The question is at what biaxial strain in the (0001) plane the maximum zone-centre phonon frequency without LO shift of ZrHfSe3S (P3m1) reaches 323 cm⁻¹, to within 1 cm⁻¹. It is answered by calculations with PBE+D3(BJ) in VASP. Worth bearing in mind that runs are limited to -1.5, -0.75, 0, +0.75 and +1.5 %.

Starting at +0.75 %, the result is 308 cm⁻¹. As the value is too low and a single run gives no direction, the next run is at −0.75 %. It comes out at 319 cm⁻¹.

The last two runs, joined by a straight line, point to roughly −1.30 %. Running at −1.5 %, the nearest available, gives 324 cm⁻¹. Inside the tolerance, so no further runs are needed. Three runs in all.